### Volume per atom among crystals that contain indium

The task is to find, among 13 crystals that contain indium, one with a volume per atom of 26.92 Å³, within 0.70 Å³. Candidates are calculated one by one with LDA in SIESTA.

The table gives the mean atomic mass, known for all candidates.

| candidate | structure | mean atomic mass (u) |
|---|---|---|
| ScInO3 | R32 | 42 |
| AlInP2 | R3m | 51 |
| YInO3 | R32 | 50 |
| Ga2In2Sb3As | Pmm2 | 101 |
| InCuAgSn | Pmn2_1 | 101 |
| In2SeS | P2_1/m | 85 |
| Sc2InN3 | C2/c | 41 |
| InBiSe3 | R3m | 112 |
| GaIn3Se3S | P3m1 | 85 |
| AlIn2As3 | Imm2 | 80 |
| GaInN2 | Pm | 53 |
| InTe | NiAs type | 121 |
| In2AsP | P-4m2 | 84 |

Earlier data on crystals that contain indium help here. Those with a higher mean atomic mass tend to have a larger volume per atom. So the mean atomic mass points to the next candidate.

1. YInO3 is calculated first. It gives 13.37 Å³.
2. The value falls short. The choice moves to a higher mean atomic mass: Ga2In2Sb3As, at 101 u. It gives 29.35 Å³.
3. Too high. Next comes a crystal with a lower mean atomic mass, GaIn3Se3S (85 u). Result: 26.47 Å³.

This is the crystal that was sought.